For CuAuSn2 (R3), the aim is a volume per atom of 21.35 Å³, within 0.04 Å³, and the quantity to be varied is the biaxial strain in the (0001) plane. The calculations were carried out at the PBE level in VASP. Calculations are, however, available only at -1, 0, +1 and +2 %, so the answer must be drawn from these settings alone.

At +2 %, the calculation yields 22.23 Å³.

Because stretching a crystal usually gives it more volume, a value that is too high indicates which side of the range to explore. The next run, at 0 %, yields 21.64 Å³.

On a linear estimate, the target should be met at approximately −1.0 %. The closest setting on offer is −1 %, and there the result is 21.37 Å³.

This agrees with the target of 21.35 Å³ to within the tolerance, and the search ends after three runs.